Goal: find the thickness of a hydrogen-capped film with (10-10) faces at which Ge3Sn (P-3m1) has an ionisation energy of 4.40 eV (±0.03 eV). All runs used PBEsol in the unnamed plane-wave code. Runs are only available at 3.6, 7.2, 10.8 and 14.4 Å.

At 10.8 Å the result is 4.25 eV. That is too low, and one run doesn't tell which way to go, so I tried 3.6 Å: 4.71 eV. Since the target falls between 3.6 Å and 10.8 Å, I tried 7.2 Å in between and got 4.39 eV. That is within the tolerance, so the search stops here.